The task is to find which of 8 crystals that contain aluminium has an elastic constant C33 of 118 GPa, within 5 GPa. The elastic constant C33 is calculated for one candidate at a time, with SG4 in VASP.

The table shows the mean nearest-neighbour distance for each candidate. These values were obtained in earlier calculations.

| candidate | mean nearest-neighbour distance (Å) |
|---|---|
| AlO (I4/mmm) | 1.92 |
| Al4GaAs3P2 (I-4m2) | 2.41 |
| AlTlAsP (R3m) | 2.44 |
| Al4GaAs3N2 (I-4m2) | 2.21 |
| Sc2AlGa (P4/mmm) | 2.89 |
| Al4GaSb2As3 (I-4m2) | 2.52 |
| Al2CoRu (P4/mmm) | 2.51 |
| AlAgTe2 (P-4m2) | 2.67 |

Among crystals that contain aluminium, a larger mean nearest-neighbour distance mostly goes with a lower elastic constant C33. The search uses this to pick candidates.

A first calculation for Al4GaAs3N2 yields an elastic constant C33 of 138 GPa.

The target is lower than this. A larger mean nearest-neighbour distance is needed. Al4GaAs3P2, with 2.41 Å, yields 116 GPa.

This is within the tolerance. This crystal is the one sought.